Looking for a crystal with a chosen band gap among crystals of space group P6_3/mmc

The question here was which of the 11 crystals of space group P6_3/mmc reaches a band gap of 2.07 eV to within 0.20 eV. I used HSE06 in the unnamed code and calculated the candidates one after the other.

I started from the known mean atomic mass of the candidates, listed below.

```
candidate	mean atomic mass (u)
N	14.0
GaN	41.9
MoS2	53.4
RbBr	82.7
Ge	72.6
KCl	37.3
SnTe	123.2
MgO	20.2
SrO	51.8
PbTe	167.4
NaH	12.0
```

Among crystals of space group P6_3/mmc, a higher mean atomic mass mostly goes with a smaller band gap, according to earlier results. This helped me decide which candidate to try. The first candidate I calculated was Ge, and its band gap came out as 0.39 eV. The value was too low. I therefore picked GaN, with a lower mean atomic mass of 41.9 u, and got 2.68 eV. From a linear estimate based on the last two results, the target should lie near a mean atomic mass of 50.1 u. The closest remaining candidate was SrO, at 51.8 u, which gave 4.00 eV. With SrO, the search moved away from the target instead of closer, so the mean atomic mass is not all that counts. I still went on with the search. Since the result was above the target, I moved to a higher mean atomic mass and tried MoS2 (53.4 u), which gave 1.97 eV. That meets the target of 2.07 eV within the tolerance, so this is the crystal I wanted, found after four runs.